This entry looks for a density of 4.871 g/cm³, to within 0.100 g/cm³, among 10 crystals that contain aluminium, calculating one candidate at a time with OFR2 in VASP 6.6.1.

For guidance, the table gives the known mean atomic mass of every candidate.

```
candidate	structure	mean atomic mass (u)
BaAl2AuGe	I4mm	92.2
Al2Cu	I4/mcm	39.2
TiAl3	Cu3Au type	32.2
Al4SbAs3	Pm-3m	56.8
TiAl4Cu	I4/mmm	36.6
TaAl3	I4/mmm	65.5
Al2SbAs	P4/mmm	62.7
AlCo2Ge2	P-3m1	58.0
AlP	NiAs type	29.0
Li2AlPd	F-43m	36.8
```

Guiding the choice: in earlier results for crystals that contain aluminium, those with a higher mean atomic mass mostly had a higher density.

The search starts with TiAl3, whose density comes out at 3.488 g/cm³.

Too low. Next is Al4SbAs3, which has a higher mean atomic mass (56.8 u), giving 4.838 g/cm³.

Close enough to 4.871 g/cm³. This crystal is the one, found after two runs.